Calculations with PBE in VASP are used to find the share of Ga replaced by Al at which the mean nearest-neighbour distance of LuGa3O6 (Cm) comes to 1.9112 Å, allowing a deviation of 0.0030 Å. The available settings are restricted to 0, 33.3, 66.7 and 100 %, and no intermediate values can be computed.

The search begins at 66.7 %, where the value obtained is 1.8413 Å. This is too low. Since a single run does not show in which direction to proceed, a second run is made at 100 %. It gives 1.8353 Å. The last step went in the wrong direction, so the next run is made on the other side, at 0 %. It gives 1.9104 Å. It agrees with the target of 1.9112 Å within the tolerance, which concludes the search.